To establish the biaxial strain in the (100) plane that gives Ce2BiO2 (I4/mmm) an in-plane stress of 2.9 GPa (tolerance 0.4 GPa), a series of PBEsol calculations was performed with VASP. Runs are available at -3, -1.5, +1.5 and +3 % and at no other settings.

We began at -1.5 %, which yielded -2.2 GPa. The value obtained so far was too low. Since more stretching needs more tensile stress, the next run used +3 %, which gave 3.1 GPa.

With this value inside the tolerance, the search was concluded. By interpolation, the precise value of 2.9 GPa corresponds to about +2.83 %.